The question was at which share of Zn replaced by Pb the lattice parameter a of ZnTe (zinc blende) reaches 6.132 Å, to within 0.060 Å. I've tried to answer it with r2SCAN calculations in the unnamed plane-wave code. We can run at 0, 25, 75 and 100 %, but not at anything in between or beyond those.

A first calculation at 100 % came out at 7.284 Å.

The first run used a setting at one end of the range, and its result was too high. That leaves only the settings on one side, so I tried 75 % next, which gave 6.981 Å.

Drawing a straight line through the last two results gives about 5 % for the target. The closest setting I could use was 0 %, and there the result was 6.114 Å.

That falls within the tolerance, so no further runs were needed.